## Candidates for a given Debye temperature from crystals that contain zinc

This search covers 8 crystals that contain zinc. The target is a Debye temperature of 183.9 K, within 10.0 K. PET-OMat-S calculations in UPET are run for one candidate at a time. Below, the candidates are listed with their known mean atomic mass.

| candidate | structure | mean atomic mass (u) |
|---|---|---|
| ZnCo6P4 | P-6m2 | 49.4 |
| Zn4TeSe2S | P3m1 | 72.4 |
| Mg5Zn3SeS7 | P3m1 | 38.8 |
| Zn2NiO3 | P-3m1 | 39.6 |
| ZnBe3Se2S2 | R3m | 39.3 |
| Zn2Hg2SeS3 | P3m1 | 88.4 |
| Ba2ZnTeO6 | Fm-3m | 56.4 |
| Zn3Ag3Sn2 | Pmm2 | 94.6 |

Earlier results indicate a rule for crystals that contain zinc. Those with a higher mean atomic mass mostly show a lower Debye temperature. The search relies on this rule.

The first candidate is ZnCo6P4. Its Debye temperature comes out as 501.7 K. The value is above the target. The next candidate needs a higher mean atomic mass. Zn3Ag3Sn2 has 94.6 u and gives 138.3 K. A straight line through the last two results puts the target at a mean atomic mass of about 88.9 u. Of the crystals left, Zn2Hg2SeS3 comes nearest with 88.4 u, and it gives 217.4 K. The search does not find the wanted crystal. Its mean atomic mass is expected between 88.4 u and 94.6 u, according to the results and the guiding rule. No untried candidate has a mean atomic mass in that interval. The best result so far belongs to Zn2Hg2SeS3, with 217.4 K. This conclusion rests on three runs in total.